**Finding the biaxial strain in the (0001) plane that gives Si3SnC4 (P3m1) a target density**

Which biaxial strain in the (0001) plane gives Si3SnC4 (P3m1) a density of 4.205 g/cm³, to within 0.010 g/cm³? Runs with PET-OMat-S in UPET 0.3.1 settle the question. You can run the calculation only at 0, +1, +2 and +3 %.

The search begins at 0 %, which gives 4.378 g/cm³. So far the result is too high. We know that stretching a crystal usually lowers its density. This tells us which side to search, and the next run uses +2 %, which gives 4.231 g/cm³. The value moved toward the target but did not reach it. You continue to +3 % and get 4.159 g/cm³. None of the available settings works. The results for +2 % and +3 % enclose the target of 4.205 g/cm³, and both lie outside the tolerance. Of the two, +2 % comes closest with 4.231 g/cm³. A linear estimate places the target at about +2.4 %.